The following question is considered: at which share of S replaced by Br is a lattice parameter a of 5.54 Å obtained for MnCu2SnS4 (I-42m), within 0.01 Å? It is answered by calculations with PET-OMat-S in UPET 0.3.1. The settings open to calculation are restricted to 0, 6.25, 12.5 and 25 %.

At 0 %, the first run yields 5.51 Å. The first run was made at the outermost setting available, and the value it gave lies below the target. Only settings on one side therefore remain, and the next run is made at 6.25 %, which gives 5.55 Å. The tolerance is thereby met, and no further runs are needed.